**Locating a given density among crystals that contain vanadium**

To identify which of 10 crystals that contain vanadium had a density of 5.1 g/cm³ within 0.2 g/cm³, the candidates were calculated individually with PET-OMat-S in UPET 0.3.1. The candidates are listed below together with their mean atomic mass, which was known in advance.

| candidate | structure | mean atomic mass (u) |
|---|---|---|
| Sr2VCrO6 | P4/mmm | 37 |
| TiVSi2 | Cmmm | 39 |
| VPt2Si3 | Pmc2_1 | 88 |
| V3Ge | Pm-3n | 56 |
| V3S4 | C2/m | 40 |
| Li2VO3 | Cc | 19 |
| Sc2V2CuPt | P4/mmm | 75 |
| V2Se5 | Cmmm | 71 |
| NbV3Si3Ge | Pm | 50 |
| VFeBi | half-Heusler | 105 |

Among crystals that contain vanadium, a higher mean atomic mass had been found mostly to go with a higher density in earlier results. The search made use of this trend.

The first calculation, for V3Ge, yielded 6.9 g/cm³. As the value exceeded the target, the next candidate was Sr2VCrO6, whose mean atomic mass was lower at 37 u. The result was 5.2 g/cm³. With this result the search was complete, as the crystal met the target.